The question here is which of 11 crystals of space group R3m has a band gap of 3.866 eV, to within 0.100 eV. We calculate the band gap for one candidate at a time with HSE06@PBE in GPAW 26.7.0. For the structures, we used geometries relaxed with r2SCAN.

We already have the mean atomic mass for all the candidates. It is given in the table below.

| candidate | mean atomic mass (u) |
|---|---|
| LiNO3 | 13.8 |
| Y2ZnP2Br2 | 66.4 |
| Rb4CdAsP | 80.0 |
| Si2GeN4 | 26.4 |
| InAlN2 | 42.5 |
| KNO3 | 20.2 |
| WSiSn2O8 | 48.1 |
| Cs2HfI3Br3 | 118.3 |
| NaNO3 | 17.0 |
| MgCdSe2 | 73.7 |
| MgZn4Hg3S8 | 71.5 |

Among crystals of space group R3m, a higher mean atomic mass has mostly gone with a smaller band gap in earlier results. We use this to choose the next candidate. We start with KNO3, which gives 5.165 eV. Too high, then, so we look for a higher mean atomic mass and pick WSiSn2O8 (48.1 u). The result is 3.009 eV. The linear estimate from the last two results is a mean atomic mass of about 37.0 u. The closest remaining candidate is InAlN2, at 42.5 u, which gives 1.905 eV. For InAlN2, the result moves away from the target, which the rule of thumb did not lead us to expect. Other factors besides the mean atomic mass must play a part, so the search goes on. Since the value is too low, a crystal with a lower mean atomic mass comes next. That is Si2GeN4, at 26.4 u, and it yields 3.882 eV. This is the crystal we were looking for, so the search ends here.